The goal is a minimum direct gap of 2.901 eV for Ba3HfTi2O9 (Amm2), within 0.020 eV. We look for the strain along [001] under uniaxial stress that gives it. The runs use PBEsol in VASP 6.6.1. There are runs at -2.4, -1.2, 0, +1.2 and +2.4 %. Those are the only settings we can use.

First try: 0 %. That gives 2.840 eV. We are below the target. To learn which way to move, we run at -2.4 %. The result is 2.617 eV. Use the last two points for a linear estimate. That gives about +0.7 %. The available setting nearest to it is +1.2 %, with 2.887 eV. That is close enough to the target. The search took three runs.